A target formation energy among crystals that contain calcium

Among 13 crystals that contain calcium, we look for a formation energy of -2.3387 eV/atom, within 0.0800 eV/atom. Calculations with MACE-MPA-0 in MACE handle one candidate at a time. The mean nearest-neighbour distance of every candidate is known from previous calculations. Here they are.

| candidate | structure | mean nearest-neighbour distance (Å) |
|---|---|---|
| Ca2Bi2O5 | P2_1/c | 2.1749 |
| Ca3ZnO4 | Pm-3m | 2.3622 |
| BaCaRu2O6 | P4/mmm | 2.1404 |
| SrCaBr4 | R-3m | 3.1189 |
| SrCaScTcO6 | F-43m | 2.1431 |
| Ca4SbAsO | I4mm | 2.6245 |
| CaZn5CdNi5 | P3m1 | 2.5493 |
| CaTiRuPbO6 | I-4 | 2.0953 |
| CaLi2GeO4 | I-42m | 1.9110 |
| Ca4TiRuO8 | Cmmm | 2.0396 |
| CaZn3S4 | Amm2 | 2.3886 |
| Ca2Si2AsP2Br3 | Cm | 2.5221 |
| CaIn2Si2O8 | P-3c1 | 1.7566 |

In earlier results for crystals that contain calcium, those with a larger mean nearest-neighbour distance mostly had a higher formation energy. This rule shapes which candidate comes next.

The first calculation is for CaZn5CdNi5. It yields -0.1253 eV/atom. This is above the target. A candidate with a smaller mean nearest-neighbour distance should help, and CaIn2Si2O8 has one, at 1.7566 Å. Its result is -2.5238 eV/atom. Following a straight line through the last two points leads to a mean nearest-neighbour distance of about 1.8178 Å. Among the remaining crystals, CaLi2GeO4 is closest, at 1.9110 Å. It yields -2.3894 eV/atom. That makes this crystal the answer. It took three runs to find it.